### Finding the biaxial strain in the (0001) plane at which TiPt6Si2 (P-6) reaches a target volume per atom

Target: a volume per atom of 15.259 Å³ for TiPt6Si2 (P-6), within 0.007 Å³. Setting to vary: biaxial strain in the (0001) plane. Each value is calculated with PBE in CP2K 2026.2. The setting is limited to a fixed set. It can take -3, -2, -1 and 0 %, and nothing in between.

Starting at 0 % gives 15.309 Å³. The current result is too high. We know that stretching a crystal usually gives it more volume. So we move to -2 %. The result there is 15.208 Å³. Draw a straight line through the last two points. It hits the target near -1.0 %. The next run is at -1 % and gives 15.262 Å³. That is close enough to 15.259 Å³. We stop here.